We search 9 crystals that contain fluorine for a refractive index of 1.883, within 0.020, calculating one candidate at a time with r2SCAN in the unnamed plane-wave code. We don't relax the structures in these runs. That step uses PBE, a different method, and happens first. The table below collects the band gap of each candidate, as earlier calculations give it.

```
candidate  structure  band gap (eV)
LiAgF2         I-42d           1.78
SnF2        P4_12_12           3.67
CsTlSnF6        P3m1           5.52
Tl2SnF6        P-3m1           4.92
LiAgF2          R-3m           2.21
LiAgF2        Pmn2_1           1.66
LiInTl2F6      Fm-3m           4.54
Cs2SnF6        P-3m1           6.23
Pb2BrClF2       P4mm           3.46
```

Among crystals that contain fluorine, a larger band gap mostly goes with a lower refractive index, judging by earlier results. That guides our choice here. We start with Cs2SnF6, and its refractive index comes out at 1.458. That lands too low. We choose LiAgF2 (R-3m), which has a smaller band gap of 2.21 eV, and get 1.875. This crystal meets 1.883, and we need to look no further.